The volume per atom of CrBr3 (R-3) is to be brought to 25.691 Å³, within 0.030 Å³. The required biaxial strain in the (0001) plane is found by runs with rev-vdW-DF2, done in VASP 6.6.1. Calculations can be carried out at -1.5, -1, -0.5 and 0 %, and at no other settings.

The first run is made at 0 %. It gives 26.272 Å³.

The present value is too high. The side to search is set by a known relation: stretching a crystal usually gives it more volume. Accordingly -0.5 % is used. It yields 26.073 Å³.

By a linear estimate, about -1.46 % is needed. This is rounded to -1.5 %. There, 25.677 Å³ is obtained.

The tolerance is met, so no further runs are needed.